My aim was to find the biaxial strain in the (0001) plane for which the density of CoPd3Te2Se2 (P3m1) comes to 8.286 g/cm³ with an accuracy of 0.010 g/cm³. I did this with MACE-MPA-0 in MACE 0.3.16. I could only run the calculations at -1.2, 0, +1.2 and +2.4 %.

My first run, at 0 %, gave 8.379 g/cm³.
Because stretching a crystal usually lowers its density, and my value was too high, I tried +2.4 % next and obtained 8.191 g/cm³.
The straight line through the two most recent points meets the target at about +1.2 %, so I chose +1.2 % as the nearest possible setting. This gave 8.293 g/cm³.
That is close enough to the target of 8.286 g/cm³, and the search ended after three runs.

The table below lists all of my runs in the order I made them.

```
strain (%)  density (g/cm³)
0                     8.379
2.4                   8.191
1.2                   8.293
```